## Films with (10-10) faces: selection by surface energy

The aim is to find, among 9 films with (10-10) faces, one with a surface energy of 0.508 J/m² within 0.070 J/m². Candidates are calculated one at a time with PET-OMat-S in UPET 0.3.1.

The mean nearest-neighbour distance of every candidate is known from previous calculations and is tabulated as follows.

| candidate | crystal structure | film | mean nearest-neighbour distance (Å) |
|---|---|---|---|
| PdPtSi(10-10) | P-62m | 11.2 Å | 2.43 |
| Ir(10-10) | hcp | 11.8 Å | 2.69 |
| InP(10-10) | NiAs type | 13.4 Å | 2.76 |
| Cu2Ag(10-10) | P-3m1 | 9.3 Å | 2.55 |
| Nb6C5N(10-10) | P-31m | 4.6 Å | 2.06 |
| CoPd(10-10) | R-3m | 3.8 Å | 2.46 |
| TaNb2C3(10-10) | P-3m1 | 5.4 Å | 2.07 |
| MnCo(10-10) | R-3m | 4.2 Å | 2.28 |
| Pd(10-10) | hcp | 14.4 Å | 2.74 |

Within films with (10-10) faces, earlier data show that crystals with a larger mean nearest-neighbour distance mostly have a lower surface energy. This is used to direct the search.

First, Cu2Ag(10-10) is calculated, giving 1.055 J/m². Since the result is too high, Pd(10-10) is chosen next for its larger mean nearest-neighbour distance of 2.74 Å. The result is 1.282 J/m². The result for Pd(10-10) moved away from the target, contrary to the rule of thumb. The mean nearest-neighbour distance therefore does not decide the matter alone. The search continues. Since the result is too high, InP(10-10) is chosen next for its larger mean nearest-neighbour distance of 2.76 Å. The result is 0.525 J/m². The crystal therefore meets the requirement, and the search stops after three runs.